Search over 10 films with (001) faces. Target ionisation energy: 4.327 eV within 0.200 eV. Each candidate is a separate PBEsol calculation in VASP. Known band gaps from earlier calculations, listed by candidate:

```
candidate     crystal structure                    film  band gap (eV)
BaCl2(001)                 Pnma                   4.7 Å          5.724
BeO(001)               P4_2/mnm                   4.0 Å          4.779
HfTiO4(001)                P2_1                   5.0 Å          2.627
Li4NF(001)               I4_1/a                   7.4 Å          0.950
NbNO(001)                P2_1/c                   5.1 Å          1.662
TiWO4(001)               P2_1/c                   4.9 Å          0.341
Sc2GaN3(001)             I4/mmm                  19.7 Å          0.188
RbTcO4(001)              I4_1/a                  13.1 Å          3.563
K2In3I5(001)                  –  12 Å, K at the surface          1.978
CdSnO3(001)                Pnma                   8.2 Å          0.755
```

Earlier results for films with (001) faces show a trend. Those with a larger band gap mostly have a higher ionisation energy. This guides the choice of the next candidate. Starting candidate: BeO(001), with 6.734 eV. The result is above the target. HfTiO4(001) has a smaller band gap (2.627 eV) and is tried next. It gives 4.684 eV. Linear estimate from the last two results: band gap of about 2.252 eV. Nearest remaining candidate: K2In3I5(001), 1.978 eV. Result: 4.367 eV. This is the crystal the search was for. The search ends.